**Finding a wanted effective electron mass among crystals that contain nitrogen**

Target: an effective electron mass of 0.315 mₑ, within 0.020 mₑ. The candidates are 10 crystals that contain nitrogen. Their effective electron mass is calculated one by one with AM05 in Quantum ESPRESSO 7.5. The geometries were not relaxed in these runs. They had been relaxed with PBEsol before.

Earlier calculations give the band gap of each candidate. The table lists them.

```
candidate          band gap (eV)
Sc2InN3 (P3m1)              1.71
NaLiN2O6 (R-3)              3.04
Sc2AlInN4 (P-4m2)           1.74
ScAl2GaN4 (P-42m)           2.94
ScGaInN3 (Pm)               1.07
ScGaInN3 (Pc)               1.30
P3N5 (Imm2)                 2.54
Al2GaInN4 (P-42m)           1.85
LiH2N (I-4)                 3.36
Ga2InN3 (P3m1)              0.47
```

Among crystals that contain nitrogen, a larger band gap mostly goes with a larger effective electron mass. Earlier results show this. The choice of candidate follows from it.

1. The opening candidate is Sc2InN3, with a result of 0.275 mₑ.
2. Too low. The next pick is Sc2AlInN4, whose band gap is larger, at 1.74 eV. The result is 0.308 mₑ.

This is the crystal sought. The search is complete.